### Tuning the minimum direct gap of AlInAsP (R3m) through the biaxial strain in the (11-20) plane

In this example we search for a value of the biaxial strain in the (11-20) plane. At that value, the minimum direct gap of AlInAsP (R3m) should be 1.533 eV, give or take 0.020 eV. We use r2SCAN in the unnamed code for every run. Before these calculations, the structures were relaxed. The method used for that step was PBE. Keep in mind that only a few settings are available. They are -0.8, 0, +0.8 and +1.6 %.

Let us start with +0.8 %. The result is 1.402 eV.
We are too low. A single run cannot show the right direction. The second run, at -0.8 %, gives 1.574 eV.
Runs at -0.8 % and +0.8 % enclose the target. The next setting, 0 %, sits between them. It yields 1.534 eV.
The target is reached at 0 %. The calculated value there is 1.534 eV. We used three runs in total.
One last step is an interpolation between the runs. By that estimate, exactly 1.533 eV lies at about +0.006 %.

Here are all the runs from this text, one per row, in the order they were made.

```json
[
  {"strain (%)": 0.8, "minimum direct gap (eV)": 1.402},
  {"strain (%)": -0.8, "minimum direct gap (eV)": 1.574},
  {"strain (%)": 0, "minimum direct gap (eV)": 1.534}
]
```